Searching crystals of space group P3m1 that contain sulfur for a set effective hole mass

Which of 9 crystals of space group P3m1 that contain sulfur had an effective hole mass of 0.30 mₑ, within 0.01 mₑ? We calculated one candidate after another with r2SCAN in the unnamed plane-wave code.

The table below lists the minimum direct gap of each candidate from earlier calculations.

| candidate | minimum direct gap (eV) |
|---|---|
| Cd2Hg2SeS3 | 0.37 |
| MgCd5Se3S3 | 1.23 |
| ZnHgS2 | 0.65 |
| MgZn5Se2S4 | 2.22 |
| Zn3Hg3Se2S4 | 0.63 |
| NaLiS2 | 1.53 |
| BeCd5Se3S3 | 1.10 |
| Pb4TeSe2S | 1.36 |
| Zn2BeSe2S | 2.53 |

Among crystals of space group P3m1 that contain sulfur, earlier results had shown that the effective hole mass was mostly larger where the minimum direct gap was larger. We used this to pick candidates.

The effective hole mass of Pb4TeSe2S, the first candidate, was 0.50 mₑ. Too high: the next choice was BeCd5Se3S3, whose minimum direct gap was smaller at 1.10 eV. The result was 0.40 mₑ. The linear estimate pointed to a minimum direct gap of about 0.84 eV. Among the remaining candidates, ZnHgS2 was nearest with 0.65 eV, and it gave 0.30 mₑ. This crystal was the one sought, which ended the search.